I want the pressure at which Zr2TiPb3O9 (Cmmm) has a lattice parameter a of 5.66 Å, to within 0.01 Å. To find it, I run r2SCAN+rVV10 calculations in VASP. Runs are only possible at 0, 3, 6 and 12 GPa.

Starting at 0 GPa, I get 5.77 Å.
With the value too high, I use the fact that pressure usually shortens the lattice parameters and pick 6 GPa next. This gives 5.71 Å.
A straight line through the last two runs reaches the target at about 11.0 GPa. The nearest available setting is 12 GPa, which gives 5.65 Å.
This satisfies the tolerance, so no further run is needed.